For CoNi3Si8 (Pmmm), the strain normal to the plane depends on the biaxial strain in the (001) plane. The aim is to find the setting that gives -0.45 % within a tolerance of 0.10 %, and PBEsol calculations in VASP are used for this. Only a limited set of settings is available for the calculations, namely -1.5, -0.75, +0.75 and +1.5 %.

First, the calculation is carried out at -1.5 %. The result is 1.02 %. It is known that a crystal that is stretched in a plane usually gets thinner across it. With the current value too high, the setting is therefore moved to -0.75 %, and 0.50 % is obtained. Drawing a straight line through the two most recent results places the target at about +0.62 %. The calculation is carried out at +0.75 %, the setting closest to this, giving -0.48 %. Since this lies within the tolerance, no further run is needed.